A screen of crystals of 5 elements by density

This page records a search among 14 crystals of 5 elements for a density of 2.95 g/cm³ (tolerance 0.20 g/cm³). Each candidate was calculated individually with r2SCAN as implemented in VASP 6.6.1. The mean atomic mass is available for all candidates and is tabulated here.

```
candidate       structure  mean atomic mass (u)
Sc2Al3InCd3O12         Cm                  38.8
Al5In3Sb3As2P3         Pm                  68.0
RbBe2BO3F2            R32                  22.3
Co4CuIrWMo             Pm                  96.4
HfIn2Cu2SnO8         Imm2                  55.9
Cu4Hg2GeSnS8         Amm2                  68.9
CoPd3Te2SeS          P3m1                  93.1
Cu2HgPbSeS3            Cc                  88.8
AlGa2InPN3             Pm                  44.3
ZrHfNbAlO8            I-4                  43.1
CuAgHgSnTe4            C2                 125.1
Hf4TiTaNb2Si8        Cmmm                  84.6
KCaZrTaO6           F-43m                  44.7
Mg2Cd2Te2SeS         Pmm2                  80.0
```

Among crystals of 5 elements, a higher mean atomic mass has in earlier results mostly gone together with a higher density, and the search makes use of this.

The first candidate is HfIn2Cu2SnO8, whose density comes out as 7.22 g/cm³.

As the result exceeds the target, the search moves to a lower mean atomic mass. The next candidate, RbBe2BO3F2 (22.3 u), yields 2.96 g/cm³.

This crystal meets the target within the tolerance and is the one sought.